This report tracks a search for the biaxial strain in the (010) plane that brings the density of In3Sn (Cmmm) to 7.28 g/cm³ within 0.01 g/cm³, using r2SCAN in the unnamed code. At present, runs can be done only at -1.5, -0.75, 0, +0.75 and +1.5 %.

We start at 0 % and obtain 7.22 g/cm³. The value so far is too low. Since stretching a crystal usually lowers its density, the next run used -0.75 %, which gave 7.28 g/cm³. This is within tolerance of the target, so the search ends.